Which thickness of a film with (110) faces gives Li2BrCl (P4/mmm) an electron affinity of 1.56 eV, within 0.01 eV? This is determined with PBE in VASP. The available settings are limited to 5.3, 10.7, 16 and 21.4 Å.

At 21.4 Å the result is 1.49 eV.

Run one, at the limit of the range, gave too low a value, which leaves the settings on one side. Of these, 16 Å is next and yields 1.52 eV.

The change was in the right direction but insufficient, so 10.7 Å is next: 1.56 eV.

The result is within the tolerance, and the search stops.

The following table collects the runs in the sequence in which they were performed.

| thickness (Å) | electron affinity (eV) |
|---|---|
| 21.4 | 1.49 |
| 16 | 1.52 |
| 10.7 | 1.56 |